We searched for the biaxial strain in the (001) plane at which the maximum atomic spin moment of HfCoWSi2 (I-4m2) equals 0.9 μB to within 0.1 μB. All runs used PBEsol as implemented in GPAW. Runs can be performed at -1.5, 0, +1.5 and +3 %, and at no other setting.

We started at 0 % and obtained 0.7 μB. The result fell short of the target. A second run at +3 % was needed to see which way to move, and it gave 0.5 μB. The last step went the wrong way, so the next run was at −1.5 %, on the other side. It gave 0.9 μB. This lies within the tolerance of the target value. No further runs are needed.

The table below lists all runs described above in the order in which they were performed.

```
strain (%)  max. spin moment of an atom (μB)
0                                        0.7
3                                        0.5
−1.5                                     0.9
```